### Finding the strain along [11-20] under uniaxial stress that gives Mg2GeSnO6 (R3) a target minimum direct gap

For Mg2GeSnO6 (R3), the strain along [11-20] under uniaxial stress is sought at which the minimum direct gap comes to 2.95 eV (within 0.01 eV). Calculations with PBEsol in VASP were used for this. The structures used were not relaxed with the present method but had been relaxed earlier with PBE. Apart from -1, 0, +1 and +2 %, no settings are accessible to the runs.

The first run, at 0 %, gives 3.07 eV. Because the value lies above the target and the direction is unknown after one run, a run at -1 % followed. It gives 3.09 eV. The direction was wrong. At +1 %, on the other side, 3.02 eV is obtained. Moving in the same direction, a run at +2 % was made, since the last step did not go far enough. It yields 2.95 eV. With this, the tolerance is satisfied and the search was stopped.